Using Quantum ESPRESSO with PBEsol, I determine at which pressure the lattice parameter a of K2TeOF4 (Cmcm) is 5.966 Å, to within 0.020 Å. The protocol allows runs at 0, 5, 10 and 20 GPa and at no other settings.

At 0 GPa, the first calculation yields 6.311 Å.

So far the value is too high. It is known that pressure usually shortens the lattice parameters. I therefore choose 10 GPa as the next setting and obtain 6.006 Å.

The value moved toward the target without reaching it, so I continue to 20 GPa. It gives 5.959 Å.

The result lies within the tolerance. I end the search after three runs.

All runs described so far are summarized below in the order in which I carried them out.

| pressure (GPa) | a (Å) |
|---|---|
| 0 | 6.311 |
| 10 | 6.006 |
| 20 | 5.959 |